Calculations with r2SCAN in the unnamed plane-wave code determine the strain along [0001] under uniaxial stress at which CoPtO2 (R-3m) has a mean nearest-neighbour distance of 1.935 Å, to within 0.001 Å. Runs are available only at 0, +0.75, +1.5 and +2.25 %.

The first run, at +1.5 %, gives 1.930 Å. The value is too low. Since stretching a crystal usually moves its atoms apart, the next setting is +2.25 %, which gives 1.935 Å. This is within tolerance. The search ends.